## Biaxial strain in the (001) plane as a control parameter for the density of Nb3Rh (Pm-3n)

Calculations with PBEsol in VASP are used to locate the biaxial strain in the (001) plane at which Nb3Rh (Pm-3n) has a density of 9.416 g/cm³, within 0.020 g/cm³. Calculations are available only at -1.6, -0.8, 0, +0.8 and +1.6 %.

A first calculation at 0 % yields 9.524 g/cm³.

It is known that stretching a crystal usually lowers its density. Given a result that is too high, the search continued with +0.8 %, which gave 9.418 g/cm³. This meets the target 9.416 g/cm³ within the tolerance, and no further run is needed.